Calculations with SevenNet-l3i5+D3(BJ), performed in SevenNet 0.13.0, are used to locate the biaxial strain in the (0001) plane at which AlAsO4 (P3_121) has a density of 3.135 g/cm³, within 0.010 g/cm³. Calculations are available only at the following settings: 0, +1.5, +3 and +4.5 %.

At 0 %, the starting point, the calculation returns 3.353 g/cm³. It is well established that stretching a crystal usually lowers its density. As the current result was too high, the setting +1.5 % was the sensible next choice, and it returned 3.277 g/cm³. A linear estimate from the two most recent results points to roughly +4.3 %. The closest setting that can be used is +4.5 %, and it yields 3.137 g/cm³. The result falls within the tolerance, which concludes the search.